## Selecting one of the crystals of space group Immm by its minimum direct gap

This experiment searches 14 crystals of space group Immm for a minimum direct gap of 6.33 eV, with a tolerance of 0.30 eV. The minimum direct gap of each candidate is obtained separately with PBE0@PBE in GPAW 26.7.0. Structural relaxation preceded these calculations and was done with PBEsol. Known mean atomic mass of the candidates:

```
candidate,mean atomic mass (u)
Ca2ZnF6,28.8
Mg2ZnO3,27.0
Si3GeO8,23.7
Zr2HfO6,50.8
Mg3Zn2O5,28.4
SiGe2SnO8,35.0
Zr2GeO6,39.0
MgPb2Se2S,104.8
Li5BrCl4,25.6
YIn2N3,60.1
Li2PdO2,30.5
Ca2BeF6,22.6
HfGe3O8,43.7
Si3SnO8,27.6
```

Earlier results for crystals of space group Immm show that those with a higher mean atomic mass mostly have a smaller minimum direct gap. This guides the choice of candidates.

First to be calculated is Ca2ZnF6, with 8.58 eV. Too high. Moving to a higher mean atomic mass, the search takes Zr2HfO6, whose mean atomic mass is 50.8 u, and obtains 6.31 eV. The result matches the target of 6.33 eV, so this crystal is the one looked for, found after two runs.